### Strain along [010] under uniaxial stress required for a given band gap of InBrO (Pmmn)

Calculations with LDA in FLEUR MaX-R8.1 determine which strain along [010] under uniaxial stress brings the band gap of InBrO (Pmmn) to 1.637 eV, within 0.008 eV. Structural relaxation was done in advance, with PBE+D3(BJ). The settings at which a run can be performed are 0, +1.5, +3 and +4.5 %, and no intermediate values are available.

Starting point: 0 %, with a result of 1.808 eV. Because the starting setting lies at the edge of the range and its result is too high, the remaining settings all lie on one side. Of these, +1.5 % is run next and yields 1.756 eV.

A straight line through the last two runs reaches the target at about +4.9 %. The nearest available setting is +4.5 %, which gives 1.642 eV. That lies within the tolerance, so no further run is needed. Total: three runs.